For Ge (R-3), the share of Ge replaced by Si is varied until the density equals 3.828 g/cm³ within 0.300 g/cm³. Each run is an r2SCAN calculation in GPAW 26.7.0. The set of permitted settings is 0, 12.5, 50, 87.5 and 100 %. Runs outside this set are not possible.

The first run, at 100 %, gives 2.556 g/cm³. Result of the first run, made at an extreme setting: too low. This leaves settings on one side only. 50 % is run next and gives 4.289 g/cm³. Since the target falls between the values at 50 % and 100 %, 87.5 % is chosen next. Result: 3.012 g/cm³. The results for the adjacent settings 50 % and 87.5 % enclose 3.828 g/cm³, yet each lies outside the tolerance. The closest result belongs to 50 % and amounts to 4.289 g/cm³. Joining the two results by a straight line gives an estimate of about 64 % for the target.